Which of 14 crystals that contain boron has a minimum direct gap of 2.17 eV, within 0.20 eV? The minimum direct gap is determined for one candidate at a time with VASP using HSEsol. The structures had been optimised beforehand with PBEsol, a different method from that of the present calculations. Each candidate's mean atomic mass, known from the outset, is collected in the table that follows.

```
candidate,structure,mean atomic mass (u)
Cu4BN2Cl,P4/mmm,41
Na4BN2Cl,P4/mmm,21
AlB2N3,Cmc2_1,15
BSb,zinc blende,66
InBN2,P-4m2,38
AlBO3,R-3c,17
AlBSbP,P3m1,48
LaCo3B4O12,R32,28
ScBO3,R-3c,21
AlBN2,P3m1,16
Sc2GaBN4,Pm,28
AlBAs2,P-4m2,47
AlBAs2,R3m,47
Y2GaBN4,Pm,39
```

Earlier results for crystals that contain boron point to a common trend: where the mean atomic mass is higher, the minimum direct gap is mostly smaller. This relation guided the choice of candidates. The first candidate is AlBO3, whose minimum direct gap comes out as 7.91 eV. Too high a result leads next to AlBSbP, whose mean atomic mass of 48 u is higher, and the calculation gives 1.89 eV. Because the last value is too low, AlBAs2 (P-4m2) is chosen next for its lower mean atomic mass of 47 u, yielding 1.33 eV. The result for AlBAs2 (P-4m2) has moved away from the target, contrary to the rule of thumb, so the mean atomic mass is evidently not all that matters. As the result falls short of the target, the search turns to a crystal with a lower mean atomic mass, namely Cu4BN2Cl (41 u), and obtains 0.40 eV. The value for Cu4BN2Cl departs from the target rather than approaching it, a reminder that the mean atomic mass is not the only factor involved. Since the target is undershot, the next candidate is Sc2GaBN4, whose mean atomic mass is lower at 28 u, and it returns 3.03 eV. Because the last value is too high, InBN2 is chosen next for its higher mean atomic mass of 38 u, yielding 2.00 eV. The crystal thus satisfies the requirement, and the search concluded after six runs.